The search covers 17 crystals that contain lithium and stops at one whose formation energy is -1.01 eV/atom, within 0.10 eV/atom. Calculations use PBE in CP2K 2026.2, one candidate per run.

For each candidate, the mean nearest-neighbour distance is already known from earlier calculations:

| candidate | mean nearest-neighbour distance (Å) |
|---|---|
| Li2MgGe2Sn (R3m) | 2.7066 |
| LiAg2Pb (Heusler) | 2.9891 |
| LiCl (wurtzite) | 2.3839 |
| LiBS2 (I-42d) | 2.0677 |
| LiTlSnP2 (P-4m2) | 2.7238 |
| KNaLi2Se2 (P4mm) | 2.8181 |
| Li3PTe4 (I-42m) | 2.6092 |
| LiYTe2 (R3m) | 2.8586 |
| Li18Si3Ge5 (P3m1) | 2.5697 |
| CaLiGaAs2 (P3m1) | 2.6051 |
| Li3Al2Sb2 (C2/m) | 2.7248 |
| LiAgO (half-Heusler) | 2.3495 |
| LiPbAs (P4_2/mmc) | 2.6469 |
| Li2TaNbO6 (P4/m) | 2.0582 |
| LiSbS2 (P-3m1) | 2.7546 |
| LiCoO2 (R-3m) | 1.9834 |
| LiNbO3 (R-3c) | 2.0041 |

The choice of candidate follows a trend from earlier results for crystals that contain lithium: where the mean nearest-neighbour distance is larger, the formation energy is mostly higher as well.

The search starts with KNaLi2Se2, which gives -1.18 eV/atom.

Too low. The next candidate, LiYTe2, has a larger mean nearest-neighbour distance of 2.8586 Å and gives -1.05 eV/atom.

This crystal is the one that was looked for, and the search ends after two runs.